# Target Fermi velocity for VN (NiAs type): search over biaxial strain in the (0001) plane

The biaxial strain in the (0001) plane is sought at which VN (NiAs type) has a Fermi velocity of 2.765 ×10⁵ m/s, to within 0.004 ×10⁵ m/s. The Fermi velocity is calculated with PBE using CP2K 2026.2. Runs can be performed at -1, -0.5, 0, +0.5 and +1 %, and at no other setting.

The first run, at 0 %, gives 2.725 ×10⁵ m/s. Too low so far. The direction cannot be inferred from a single run, so the next run is at -1 %, with a result of 2.677 ×10⁵ m/s. A linear estimate based on the last two runs points to about +0.83 %, and the nearest available setting, +1 %, yields 2.767 ×10⁵ m/s. The run at +1 % gives 2.767 ×10⁵ m/s, which meets the target of 2.765 ×10⁵ m/s. The search took three runs.

The runs described above are given in the table below in chronological order.

```
strain (%)	mean Fermi velocity (×10⁵ m/s)
0	2.725
-1	2.677
1	2.767
```